### Finding the share of S replaced by Te that gives Mg2ZnHgS4 (I-42m) a target density

Calculations with r2SCAN in the unnamed plane-wave code are used to find the share of S replaced by Te at which Mg2ZnHgS4 (I-42m) has a density of 4.255 g/cm³, within 0.090 g/cm³. Runs are available only at the following settings: 0, 25, 50, 75 and 100 %.

The initial run is made at 50 % and gives 4.803 g/cm³. The value is above the target, and the direction is not yet known. A second run is made at 25 %, giving 4.496 g/cm³.

From the last two runs, a linear estimate places the target at about 5 %. At 0 %, the nearest setting available, the result is 4.071 g/cm³. Between 0 % and 25 % the result passes the target of 4.255 g/cm³, but both values stay outside the tolerance and no further setting is available. The best result is 4.071 g/cm³, at 0 %. A straight line through the two results reaches the target at about 11 %.